### Locating the strain along [100] under uniaxial stress that sets the volume per atom of TiSnSe2S2 (Cm)

The aim was to find the strain along [100] under uniaxial stress that brings the volume per atom of TiSnSe2S2 (Cm) to 24.17 Å³, within 0.02 Å³. The calculations used PBE in CP2K 2026.2. Runs can be performed at -3.6, -2.4, -1.2 and 0 %, and at no other setting.

At 0 %, the first calculation gave 24.58 Å³. So far the result is too high. It is known that stretching a crystal usually gives it more volume. The search therefore moves to -1.2 %. There the value is 24.43 Å³. A linear estimate from the last two runs places the target near -3.3 %. We used the nearest available setting, -3.6 %, and obtained 24.18 Å³. This lies within the tolerance of the target value. No further runs are needed.

The table below lists all runs described above in the order in which they were performed.

\begin{tabular}{lr}
\hline
strain (\%) & volume per atom (Å³) \\
\hline
0 & 24.58 \\
-1.2 & 24.43 \\
-3.6 & 24.18 \\
\hline
\end{tabular}